A search among crystals of space group P6/mmm for a specified density

The aim is to find, among 14 crystals of space group P6/mmm, a crystal whose density is 8.019 g/cm³ to within 0.400 g/cm³. Candidates are calculated one after another using r2SCAN in the unnamed plane-wave code.

Each candidate is listed below together with its known mean atomic mass.

```
candidate  mean atomic mass (u)
WS3                       70.00
TiCu2                     58.32
LiHgSi12                  38.90
Ta4Cu3                   130.63
ScP2                      35.63
BaSi2                     64.50
WO3                       57.96
WSe3                     105.19
Ni3Sn2Sb                  89.21
CaPt6B2                  136.91
SrPd5                    103.29
NbAl2                     48.96
Cd2Bi                    144.60
ZrCo6Ge6                  67.74
```

Among crystals of space group P6/mmm, a higher mean atomic mass has in earlier results mostly gone together with a higher density. The search makes use of this tendency.

SrPd5 is calculated first. Its density is 9.245 g/cm³.

Since the value exceeds the target, the next candidate has a lower mean atomic mass. This is Ni3Sn2Sb (89.21 u), which yields 8.648 g/cm³.

Drawing a straight line through the last two points gives a mean atomic mass of approximately 74.38 u. Among the candidates not yet calculated, WS3 (70.00 u) is nearest, and it gives 4.211 g/cm³.

Result: no crystal found. Judging by the results so far and the rule that guided the search, the mean atomic mass of the sought crystal is expected to lie between 70.00 u and 89.21 u. No untried candidate lies in this interval. The closest result was 8.648 g/cm³, for Ni3Sn2Sb.